Finding a crystal of a chosen density among crystals of space group C2/m that contain germanium

Which of 11 crystals of space group C2/m that contain germanium has a density of 12.2 g/cm³, within 0.1 g/cm³? Candidates are calculated one after another with r2SCAN, run in the unnamed code. Each candidate's mean atomic mass is known from the start. The values are as follows.

| candidate | mean atomic mass (u) |
|---|---|
| Si4Ge | 37.0 |
| Ni5Si3Ge2 | 52.3 |
| SiGePb | 102.6 |
| Si3GeO8 | 23.7 |
| GeSnSeS3 | 61.1 |
| Ge2Sn | 88.0 |
| SiGe3 | 61.5 |
| Ge4Sn | 81.8 |
| Pt5Si3Ge2 | 120.5 |
| Ge3Se2S | 68.0 |
| ZnGeO3 | 37.2 |

Among crystals of space group C2/m that contain germanium, a higher mean atomic mass has mostly gone with a higher density in earlier results. The choice is guided by this.

First candidate: Ge3Se2S. Result: 5.3 g/cm³. Below target, so the next candidate has a higher mean atomic mass: Pt5Si3Ge2 at 120.5 u, giving 12.2 g/cm³. This crystal matches the target, so the search is stopped. Total: two runs.